The thickness of a film with (001) faces that gives SrCaGe (Pnma) a chosen band gap

The band gap of SrCaGe (Pnma) should come to 0.339 eV, within 0.002 eV. The thickness of a film with (001) faces that achieves this is sought with PBEsol+D3(BJ) in SIESTA 5.4.2. These calculations used structures already relaxed with PBE. Runs are possible only at 4.6, 9.2, 13.8 and 18.4 Å.

A first calculation at 4.6 Å returns 0.559 eV. Already at an end of the range, the first run gave a value that is too high. That leaves settings on one side only. Next is 13.8 Å, which gives 0.338 eV. That is within the tolerance of the target, so the search ends.